# Target refractive index of RbNbO3 (Amm2): scan over strain along [001] under uniaxial stress

The question was at which strain along [001] under uniaxial stress the refractive index of RbNbO3 (Amm2) would come to 2.29, with a tolerance of 0.01. Calculations with PBEsol in VASP were used to answer it. Runs were limited to -2.4, -1.2, 0, +1.2 and +2.4 %, and the answer was sought among these settings only.

Starting at 0 %, the calculation returned 2.32. The value was above the target. Since a single run gave no direction, we tried +2.4 % next, which gave 2.26. A straight line through the last two runs reached the target at about +1.2 %. The nearest available setting was +1.2 %, which gave 2.29. That met the target: at +1.2 %, the result was 2.29, after three runs in total.